Search among films that contain aluminium for a given ionisation energy

Among 12 films that contain aluminium, we search for one with an ionisation energy of 5.31 eV, within 0.10 eV. Candidates are calculated one at a time with HSEsol in VASP. The calculations use structures relaxed with PBEsol.

Earlier calculations give the band gap of each candidate, listed below.

```
candidate              crystal structure                     film  band gap (eV)
Sc2AlGaN4(11-20)                    P3m1                    8.3 Å            3.1
ScZnAlO4(11-20)                      R3m                    4.9 Å            4.0
AlGa2SbAs2(010)                     Imm2                    8.3 Å            1.3
TaAlTeO3(001)                          –  10 Å, Te at the surface            0.6
TaAlSeO3(001)                          –  10 Å, Se at the surface            1.9
Y2ScAlN4(010)                       C2/m                    4.9 Å            1.4
ScAlIn2N4(010)                         –    8 Å, N at the surface            2.2
AlPS4(100)                           I-4                   11.1 Å            3.0
Al2O3(0001)                         R-3c                   10.8 Å            6.5
Al3SbAs2(010)                       Imm2                   12.4 Å            1.1
AlGaPN(11-20)                       P3m1                    7.0 Å            2.1
Sc5Al5In10As4N16(010)                  –   8 Å, As at the surface            1.9
```

Among films that contain aluminium, a larger band gap has mostly gone with a higher ionisation energy in earlier results. The search uses this as a guide. The first candidate is Al2O3(0001), with an ionisation energy of 7.92 eV. The value is above the target. A candidate with a smaller band gap, AlPS4(100) at 3.0 eV, gives 7.20 eV. The result is too high. Next is TaAlTeO3(001), whose band gap is smaller (0.6 eV), giving 4.72 eV. A straight line through the last two points meets the target at a band gap of about 1.2 eV, so Al3SbAs2(010) (1.1 eV) is next. It gives 5.32 eV. This crystal satisfies the target within tolerance and is the one sought.